This section finds, by PBEsol calculations in VASP 6.6.1, the pressure at which the maximum zone-centre phonon frequency without LO shift of GaInP2 (P3m1) comes within 0.50 cm⁻¹ of 359.18 cm⁻¹. Calculations are available only at 0, 0.5, 1 and 1.5 GPa.

The search begins at 0 GPa with a result of 352.50 cm⁻¹. Run 1 was placed at a boundary setting and returned a value below the target. All remaining candidates lie on one side of it. The next run, at 0.5 GPa, returned 355.77 cm⁻¹. The straight line through the previous two results meets the target at roughly 1.02 GPa, so the next run is at 1 GPa, the closest setting available. It gives 359.02 cm⁻¹. This is within the tolerance of the target, and the search ends.